## Finding the biaxial strain in the (001) plane that gives TiRu2W (P4/mmm) the wanted Fermi velocity

This entry searches for the biaxial strain in the (001) plane at which the Fermi velocity of TiRu2W (P4/mmm) is 5.591 ×10⁵ m/s, allowing 0.050 ×10⁵ m/s. r2SCAN calculations in VASP 6.6.1 supply the values. The calculations can be set up at -4.5, -3, -1.5 and 0 %, and at no other settings.

I start at 0 %, which gives 4.653 ×10⁵ m/s. The value from the first run, taken at an end of the range, was too low. The settings left to try all lie on the same side of it. Of these, -1.5 % is next, with a result of 5.001 ×10⁵ m/s. The straight line through the two latest points crosses the target at roughly -4.0 %. At -4.5 %, the nearest setting, the value is 5.600 ×10⁵ m/s. With this result inside the tolerance, the search is complete after three runs.